### Choice of strain along [0001] under uniaxial stress for a target band gap in Ga3InSe3S (P3m1)

For Ga3InSe3S (P3m1), the band gap is to be brought to 0.87 eV, within 0.01 eV, by choice of strain along [0001] under uniaxial stress. Each run is a calculation with PBE+D3(BJ) in GPAW. Only the following settings are available for calculation: 0, +0.5, +1 and +1.5 %.

The first run, at 0 %, gives 0.79 eV. The first run lies at a limit of the range, and its result is too low. Only one direction is left. The run at +1 % gives 0.87 eV. This meets the target 0.87 eV within the tolerance. The search ends, having taken two runs.